**Adjusting the volume per atom of HgSnTeSe (Pmm2) by varying the strain along [001] under uniaxial stress**

This section shows how the strain along [001] under uniaxial stress needed for a volume per atom of 28.487 Å³ in HgSnTeSe (Pmm2) can be found by calculation. We accept a deviation of 0.020 Å³ and use r2SCAN in GPAW. It should be kept in mind that runs are possible at -3, -2, -1 and 0 % and at no other settings.

We begin at 0 % and obtain 28.988 Å³. Our result is too high, and we use what is known to decide the next step. As stretching a crystal usually gives it more volume, the appropriate setting is -1 %. With it we obtain 28.825 Å³. If we draw a straight line through the last two runs, it meets the target at roughly -3.1 %. We therefore take the nearest available setting, -3 %, and obtain 28.501 Å³. Since this value is close enough to the target of 28.487 Å³, the search is complete. It took three runs.